Calculations with PET-OMAD-S in UPET are used to find the share of Sr replaced by Ca at which the lattice parameter a of SrO (rock salt) equals 5.134 Å to within 0.020 Å. The search is confined to 0, 25, 50, 75 and 100 %, since runs are possible at these settings only.

Starting at 75 %, the result is 4.871 Å. Below target. A run at 100 % is added to determine the direction and returns 4.766 Å. Since the last step increased the deviation, the search switches to 50 %, which yields 4.965 Å. By a linear estimate the target lies at about 8 %. The nearest setting, 0 %, is run next and gives 5.124 Å. This is within tolerance of the target, and the search ends.